## Finding the biaxial strain in its plane that gives Ti2BrN2F (single layer) a target maximum zone-centre phonon frequency without LO shift

Calculations with PET-OMat-S, done in UPET 0.3.1, are used to find the biaxial strain in its plane at which the maximum zone-centre phonon frequency without LO shift of Ti2BrN2F (single layer) comes to 612.1 cm⁻¹, within a tolerance of 0.6 cm⁻¹. For reference, the available settings are 0, +0.5, +1 and +1.5 %, and no others.

A first run is made at 0 %. The result is 618.6 cm⁻¹. A value above the target at the outermost setting leaves settings on one side only. The next, +1 %, yields 609.1 cm⁻¹. A linear estimate based on the two most recent runs points to about +0.68 %. Running at the nearest setting, +0.5 %, gives 611.9 cm⁻¹. The result meets the target within the tolerance, which ends the search after three runs.

The table below lists every run described above, in the order in which they were made.

```
strain (%),"max. phonon at Γ, no LO shift (cm⁻¹)"
0,618.6
1,609.1
0.5,611.9
```